**Which thickness of a film with (110) faces gives GaAs (Pa-3) the wanted mean nearest-neighbour distance**

This search sought the thickness of a film with (110) faces giving GaAs (Pa-3) a mean nearest-neighbour distance of 2.4374 Å, within 0.0020 Å. All runs used PET-OMAD-S+D3(BJ) with UPET 0.3.1. Runs were possible only at 4.9, 7.3, 9.7 and 12.2 Å.

A first calculation at 4.9 Å returned 2.4627 Å. An initial value above the target, obtained at the limit of the range, left settings on only one side to try. Next was 9.7 Å: 2.4139 Å. With the target between the values at 4.9 Å and 9.7 Å, the next setting was 7.3 Å. It returned 2.4368 Å. This was within the tolerance, and the search for 2.4374 Å ended after three runs.